For Ir (fcc), the pressure required to bring the mean nearest-neighbour distance to 2.7093 Å, within 0.0010 Å, was established by a series of PBEsol calculations with Quantum ESPRESSO 7.5. Runs can be performed only at the settings 0, 4, 8 and 12 GPa, and no intermediate values are accessible.

At 8 GPa, a value of 2.6913 Å was obtained. The value obtained so far was too low. Since pressure usually brings the atoms closer together, the search moved to 4 GPa, which gave 2.7000 Å. A linear estimate based on the last two results places the target near -0.3 GPa. The closest available setting is 0 GPa, at which 2.7091 Å was obtained. This is within the tolerance, and the search was therefore ended.

A complete list of the runs, given in the order of execution, is provided in the table below.

| pressure (GPa) | mean nearest-neighbour distance (Å) |
|---|---|
| 8 | 2.6913 |
| 4 | 2.7000 |
| 0 | 2.7091 |